Selection from crystals that contain arsenic by transverse speed of sound

Target: a transverse speed of sound of 3.788 km/s within 0.040 km/s, among 10 crystals that contain arsenic. Each candidate was calculated individually with PBEsol using VASP 6.6.1. Values of the volume per atom from earlier calculations are collected below for all candidates.

| candidate | structure | volume per atom (Å³) |
|---|---|---|
| AlCdAsSe | R3m | 25.178 |
| In3SbAsP | Cm | 29.214 |
| Al2InAsP2 | I-4m2 | 22.807 |
| AlGaBiAs | I2_12_12_1 | 26.917 |
| AlGaBAs3 | P3m1 | 19.700 |
| Al4SbAs3 | P3m1 | 24.436 |
| Mg6SbAs3 | Cm | 22.215 |
| Ga4Ag2As2Se3S | C2 | 23.249 |
| Sc2AsS | R-3m | 18.504 |
| In4AsPN2 | P-42m | 20.578 |

Among crystals that contain arsenic, a larger volume per atom has mostly gone with a lower transverse speed of sound in earlier results, and the selection was made accordingly.

The search starts with AlCdAsSe, which gives 2.323 km/s.

Too low. Moving to a smaller volume per atom, the next candidate is Sc2AsS (18.504 Å³), which yields 3.805 km/s.

This crystal meets the criterion, and the search stops here.